**Selection of a crystal with a specified band gap from crystals that contain iodine**

It was to be determined which of 12 crystals that contain iodine has a band gap of 2.02 eV within 0.10 eV. Candidates were calculated one after the other using FLEUR MaX-R8.1 at the PBE level. The calculations were based on structures relaxed in advance with PBE+D3(BJ).

The mean atomic mass was available for every candidate in advance and is tabulated below.

```
candidate         mean atomic mass (u)
MgI2 (CdI2 type)                    93
MgZnI4 (P2/m)                      100
NbBiI (P3m1)                       143
SbI3 (R-3)                         126
NbSbI (P3m1)                       114
YIO (P4/nmm)                        77
AgAuICl (Pmm2)                     117
P5I2 (R-3m)                         58
CuAuICl (Pmm2)                     106
TaAsI (P3m1)                       128
Rb3HI2 (P4/mmm)                     85
TaBiI (P3m1)                       172
```

Since, for crystals that contain iodine, a higher mean atomic mass has mostly been accompanied by a smaller band gap in earlier results, candidates are chosen with this in view. The first candidate was YIO, for which a band gap of 3.42 eV was obtained. A result above the target was obtained, so CuAuICl was selected, having a higher mean atomic mass of 106 u. The calculation gave 0.19 eV. Drawing a straight line through the previous two results pointed to a mean atomic mass of about 90 u. Among those left, MgI2 (93 u) was closest. Its result was 3.50 eV. A linear estimate from the last two results placed the target at a mean atomic mass of about 99 u. The nearest candidate left was MgZnI4 (100 u), which gave 1.97 eV. The target of 2.02 eV is thus met within the tolerance, and the search is concluded after four runs.